Finding the pressure that gives Ag3Au7Sn2Bi3 (P3m1) a target lattice parameter c

Using PBE in GPAW, the pressure was adjusted from run to run to bring the lattice parameter c of Ag3Au7Sn2Bi3 (P3m1) to 18.58 Å, within 0.03 Å. The available settings are limited to 0, 1.5, 3, 4.5 and 6 GPa.

Starting at 6 GPa, the value obtained is 18.53 Å.

The current value is too low, and pressure usually shortens the lattice parameters. The search therefore continued with 3 GPa, which produced 18.80 Å.

The target falls between 3 GPa and 6 GPa. A run at 4.5 GPa, within that range, returns 18.66 Å.

Neither 4.5 GPa nor 6 GPa gives a result within the tolerance, although 18.58 Å lies between them. Of the two, 6 GPa is nearer, with 18.53 Å. A linear estimate between the two results puts the target at about 5.4 GPa.

Each run mentioned above appears in the table that follows, listed in the order in which it was carried out.

```
pressure (GPa),c (Å)
6,18.53
3,18.80
4.5,18.66
```